## Tuning the in-plane stress of YZn (CsCl type) by varying the biaxial strain in the (001) plane

To find the biaxial strain in the (001) plane at which YZn (CsCl type) has an in-plane stress of 0.831 GPa (within 0.200 GPa), I ran PBEsol calculations in the unnamed plane-wave code. Calculations can only be done at -2, -1, +1 and +2 %.

A first calculation at −2 % returns −1.885 GPa. So far the value is too low. The next setting follows from the fact that more stretching needs more tensile stress, which points to −1 %. Its result is −0.964 GPa. Linearly, the last two runs point to about +0.9 %. The nearest setting is +1 %, and the calculation there gives 0.957 GPa. With this result inside the tolerance, the search is complete after three runs.